## Target lattice parameter a for Cd4TeSe3 (Pmm2): search over share of Se replaced by S

For Cd4TeSe3 (Pmm2), the share of Se replaced by S giving a lattice parameter a of 4.38 Å within 0.01 Å is located by calculations with r2SCAN in VASP. Runs can be performed at 0, 33.3, 66.7 and 100 %, and at no other setting.

At 66.7 %, the first run yields 4.33 Å. This is below the target, and a single run does not show which way to go, so a second run is made at 100 %. It gives 4.29 Å. Linear estimation from the last two runs places the target near 25 %. The closest available setting, 33.3 %, gives 4.38 Å. This meets the target within the tolerance. In total, three runs were needed.